Among 16 crystals of four elements, we want one whose minimum direct gap is 1.00 eV, within 0.10 eV. The minimum direct gap is calculated for each candidate in turn, with r2SCAN in VASP. Here is the volume per atom of each candidate, taken from earlier calculations:

```
candidate    structure  volume per atom (Å³)
ZnHg2PbSe4         R3m                29.892
KScTi2O6          Pmm2                12.476
KAlGeO4           P31c                15.351
Hf2TiGeO8           P2                12.369
Zn3TeSeS          Imm2                23.442
AlCuNF            P3m1                11.686
AlIn5As5P           Pm                26.976
CdCu2GeS4       Pmn2_1                19.811
Sr3HfTiO7         I4mm                13.842
ScTaPb2O6         Amm2                13.883
Zn2Cd4Se5S        P3m1                26.225
AlGaCu2Se4         I-4                21.720
NbPb2BiO6         Amm2                16.989
Al5Sb2As2P         R3m                24.912
MgSiAsP     I2_12_12_1                22.017
ScAl2GaN4           Cm                11.655
```

The choice is guided by earlier results for crystals of four elements, where a larger volume per atom usually came with a smaller minimum direct gap.

First up is AlIn5As5P, with a minimum direct gap of 0.49 eV.

That is too low, so we move to a crystal with a smaller volume per atom: Al5Sb2As2P, at 24.912 Å³. It gives 0.97 eV.

This is the crystal we were looking for, so the search stops after two runs.